The task is to find the isotropic strain at which Be (hcp) has a volume per atom of 7.53 Å³. A result within 0.04 Å³ counts. We use PBE in the unnamed code. Keep in mind that we cannot pick any setting we like. Runs exist for -3, -2.5, -2, -1.5, -1, -0.5, 0, +0.5, +1, +1.5, +2, +2.5 and +3 % and nothing else.

We start at 0 %. The result is 7.91 Å³.

Physics tells us that a stretched lattice has more volume per atom. The value is too high, so we step to -2 %. The result is 7.44 Å³.

Draw a straight line through the last two runs. It reaches the target at about -1.62 %. The nearest available setting is -1.5 %. It gives 7.56 Å³.

This is within the tolerance, and the search ends. In total we made three runs.